**What biaxial strain in the (001) plane gives MnO2 (P4_2nm) the wanted strain normal to the plane**

For MnO2 (P4_2nm) I look for the biaxial strain in the (001) plane that brings the strain normal to the plane to -1.1 %, give or take 0.1 %, using PET-OMat-S+D3(BJ) in UPET 0.3.1. I can only run the calculations at -2, -1, +1 and +2 %.

At +1 % the first run gives -0.6 %. The last result is too high, and a crystal that is stretched in a plane usually gets thinner across it. I therefore chose +2 % as the next setting. Result: -1.1 %. That is within the tolerance, so I stop here after two runs.